**Which share of Se replaced by Te gives W3MoSe4S4 (Pm) the wanted formation energy**

The aim was to find the share of Se replaced by Te at which the formation energy of W3MoSe4S4 (Pm) reached -0.58 eV/atom, within 0.01 eV/atom. Calculations with rev-vdW-DF2 in VASP were used. Runs were possible only at 0, 25, 50, 75 and 100 %.

A first calculation at 50 % returned -0.64 eV/atom. One run below the target left the direction open, so the next was made at 0 %. It gave -0.78 eV/atom. A straight line through the last two runs reached the target at about 71 %. The nearest available setting, 75 %, gave -0.58 eV/atom. The tolerance was met at this point, and the search for -0.58 eV/atom was complete.